The task is to determine the pressure that brings the lattice parameter a of SrTe (rock salt) to 6.658 Å within 0.006 Å. All runs use PBE in GPAW 26.7.0. Calculations can be carried out for 0, 0.5, 1 and 2 GPa only, and at no other setting.

A first calculation at 0 GPa returns 6.721 Å.

Value so far: too high. Known behaviour: pressure usually shortens the lattice parameters. Next setting: 0.5 GPa, result 6.688 Å.

A straight line through the last two runs reaches the target at about 0.95 GPa. The nearest available setting is 1 GPa, which gives 6.657 Å.

The result meets the target of 6.658 Å within tolerance. The search ends after three runs.